**Finding a crystal with the required maximum zone-centre phonon frequency without LO shift among crystals that contain magnesium**

The maximum zone-centre phonon frequency without LO shift is to be 571.5 cm⁻¹, within 20.0 cm⁻¹, for one of 14 crystals that contain magnesium. Candidates are calculated singly with MACE-MPA-0, using MACE.

The candidates and their bulk moduli, as found in earlier calculations, are given in the table.

| candidate | structure | bulk modulus (GPa) |
|---|---|---|
| Y3MgO | Pm-3m | 72.76 |
| MgZn4CdSe6 | C2 | 50.55 |
| Mg7Mn | Fm-3m | 43.38 |
| Mg3Cd2Se2S3 | R3m | 48.48 |
| MgZn4O5 | I-4m2 | 126.93 |
| Mg3AsP | Cmme | 53.00 |
| MgZr2O5 | Cmcm | 127.42 |
| Mg3CdSn2O8 | Imm2 | 127.78 |
| MgCr4O8 | F-43m | 108.28 |
| Mg4ZnO5 | Immm | 152.65 |
| MgTiNi2Bi2 | R3m | 76.49 |
| Mg2AgAu | Heusler | 66.11 |
| Mg2Zn2CdSe5 | R3m | 47.81 |
| MgCdHg8Se10 | P3m1 | 39.74 |

We are guided by earlier results for crystals that contain magnesium: where the bulk modulus is higher, the maximum zone-centre phonon frequency without LO shift is mostly higher as well.

The first candidate is MgCr4O8. Its maximum zone-centre phonon frequency without LO shift comes out at 547.7 cm⁻¹. Too low. We therefore take MgZn4O5, whose bulk modulus is higher (126.93 GPa), and obtain 564.5 cm⁻¹. That is close enough to the target, so this crystal is the answer.